### Reaching a target uniaxial stress in TaW2 (Fmmm) by varying the strain along [100] under uniaxial stress

We want the strain along [100] under uniaxial stress at which TaW2 (Fmmm) has a uniaxial stress of 4.21 GPa. A deviation of up to 0.50 GPa is acceptable. The calculations use EAM in LAMMPS 22 Jul 2025. Only the settings -2, -1, +1 and +2 % are open to us.

The starting point is +2 %. There the value is 5.38 GPa. At this point the value is too high. A known fact helps here: more stretching needs more tensile stress. It points the search toward +1 %. The value for +1 % is 2.78 GPa. The target, 4.21 GPa, falls between the results for +1 % and +2 %. These two settings are neighbours. Neither run comes within the tolerance. +2 % is closest, with 5.38 GPa. Linear interpolation puts the target at about +1.6 %.